The share of Br replaced by I that brings Li4H8Br3ClO4 (Pm) to the wanted band gap

You want to know what share of Br replaced by I brings the band gap of Li4H8Br3ClO4 (Pm) to 4.81 eV, give or take 0.04 eV. I find out with r2SCAN in VASP. I relaxed the crystal structures beforehand with PBEsol, a different method from the one behind these values. Keep in mind that the setup allows 0, 33.3, 66.7 and 100 % and nothing else.

I start at 0 % and get 5.39 eV. The first run was made at an extreme of the available settings, and the value obtained was too high. Only the settings on one side therefore remain, and 66.7 % is taken next. It gives 4.80 eV.

This meets the target 4.81 eV within the tolerance, so no further runs are needed. Interpolating between the results, I estimate exactly 4.81 eV at about 65.6 %.